The task is to find the pressure at which Na2Te (antifluorite) has a density of 3.179 g/cm³, within 0.030 g/cm³. The runs use PET-OMat-S in UPET. Runs can be made only at 0, 2, 4 and 6 GPa. Settings in between cannot be run.

At 6 GPa, the first run gives 3.573 g/cm³. Because pressure raises the density and the current value is too high, the next setting to try is 2 GPa. This yields 3.188 g/cm³. The result is close enough to the target 3.179 g/cm³. No further run is needed.